## The biaxial strain in the (010) plane at which GaInS3 (Cmc2_1) reaches a target minimum direct gap

Runs with HSE12+SOC in the unnamed plane-wave code are used to determine the biaxial strain in the (010) plane at which GaInS3 (Cmc2_1) has a minimum direct gap of 3.47 eV, within 0.03 eV. Before these calculations, the structures had been relaxed using r2SCAN+D3(BJ). Calculations are available only at -1.5, -0.75, 0, +0.75 and +1.5 %.

Starting at 0 %, the result is 3.25 eV. Too low, but with only one point the direction is unclear. A second run at +1.5 % gives 2.96 eV. Reversing direction, the next run at -0.75 % gives 3.38 eV. A straight line through the last two runs reaches the target at about -1.23 %. The nearest available setting is -1.5 %, which gives 3.46 eV. As this is within the tolerance around the target, the search ends.